This search finds the isotropic strain for which the pressure of AgInTe2 (chalcopyrite) equals 1.8 GPa within 0.2 GPa. Calculations: PBE, the unnamed code. The search is limited to -3, -2.25, -1.5 and -0.75 %. Runs at other settings are not possible.

Starting at -3 % yields 4.2 GPa. So far the result is too high. We know that compressing the lattice raises the pressure. This points to -2.25 %, which gives 3.0 GPa. A straight line through the last two runs reaches the target near -1.50 %. The closest available setting is -1.5 %, which gives 1.9 GPa. This lies within the tolerance of the target. The search took three runs.